Finding the biaxial strain in the (0001) plane at which C (P6_3/mmc) reaches a target volume per atom

We look for the biaxial strain in the (0001) plane that brings the volume per atom of C (P6_3/mmc) to 9.4 Å³ (tolerance 0.1 Å³), using rVV10 in Quantum ESPRESSO 7.5. Runs are possible only at 0, +1, +2 and +3 %.

The first try uses 0 % and yields 8.9 Å³. Because stretching a crystal usually gives it more volume, a value that is too low calls for a step toward +2 %. That run yields 9.2 Å³. A straight line through the last two runs reaches the target near +3.3 %. The nearest available setting is +3 %, which gives 9.4 Å³. The result is close enough to the target of 9.4 Å³. The search stops here.

The following table gives every run, in the order it was made.

```
strain (%)	volume per atom (Å³)
0	8.9
2	9.2
3	9.4
```